Among 11 crystals that contain indium, which has a volume per atom of 8.974 Å³, within 0.700 Å³? To find out, we calculated the volume per atom of one candidate at a time with r2SCAN in VASP. For all candidates, the mean atomic mass is already known. The values are given in the following table.

| candidate | structure | mean atomic mass (u) |
|---|---|---|
| Ga2InN3 | C222_1 | 49.4 |
| Al3InN4 | Pmmm | 31.5 |
| In2AgAu4Sn | Pmm2 | 155.5 |
| Al2Ga3InAs3N3 | P31m | 53.7 |
| Sc3AlIn2N6 | Cm | 39.6 |
| ScAlIn2N4 | C2/m | 44.7 |
| In2BN3 | P3m1 | 47.1 |
| In2AuSb3 | Imm2 | 132.0 |
| Ba4NbInO8 | C2/m | 63.2 |
| In8AsP7 | Cm | 75.6 |
| AlIn4SbAs4 | Cm | 90.8 |

In earlier results for crystals that contain indium, the mean atomic mass and the volume per atom mostly rise together, so that a higher mean atomic mass goes with a larger volume per atom. We use this to pick candidates. We started with In8AsP7, which gives 26.063 Å³. Since the result is too high, we moved to a lower mean atomic mass and calculated Al3InN4 (31.5 u), obtaining 9.455 Å³. This crystal is the one we were looking for, and the search ends here.